# Films that contain arsenic and their electron affinities: finding the one we needed

We had 10 films that contain arsenic and wanted one with an electron affinity of 3.5 eV, give or take 0.1 eV. Each candidate took its own PBEsol calculation in VASP, one after the other. We did not relax the structures in these runs. That had been done beforehand with PBE.

Earlier calculations had already given us the band gap of all the candidates. They are listed here.

\begin{tabular}{lrrr}
\hline
candidate & crystal structure & film & band gap (eV) \\
\hline
LaAsO3(001) & P2\_1/m & 18.2 Å & 2.62 \\
Al2Ga2SbAs3(11-20) & R3m & 10.4 Å & 0.60 \\
In5AsP4(11-20) & R3m & 8.5 Å & 1.08 \\
LiBeAs(100) & P4/nmm & 11.3 Å & 1.18 \\
Al3AsP2(100) & I-4m2 & 5.9 Å & 0.34 \\
Al2SbAs(11-20) & R3m & 10.6 Å & 0.50 \\
NaMgAs(001) & P4/nmm & 7.2 Å & 1.05 \\
AlInSbAs(11-20) & R3m & 6.5 Å & 0.21 \\
Li3As(11-20) & P6/mmm & 4.5 Å & 1.08 \\
Al5SbAs3P(010) & Imm2 & 8.2 Å & 0.72 \\
\hline
\end{tabular}

Among films that contain arsenic, earlier results showed a larger band gap mostly going with a smaller electron affinity, and that guided which candidate we picked. Our first calculation was for NaMgAs(001) and gave an electron affinity of 2.0 eV. With the result below the target, we chose Al3AsP2(100), which had a smaller band gap at 0.34 eV, and got 5.2 eV. We drew a straight line through the last two points, which hit the target at a band gap of about 0.72 eV. The closest remaining candidate was Al5SbAs3P(010) (0.72 eV), and it came out at 4.3 eV. So this is where the search ended. From the results so far and the rule we followed, the crystal we wanted should have had a band gap between 0.72 eV and 1.05 eV, but none of the untried candidates fell in that range. The closest we got was Al5SbAs3P(010), at 4.3 eV, and that was after three runs.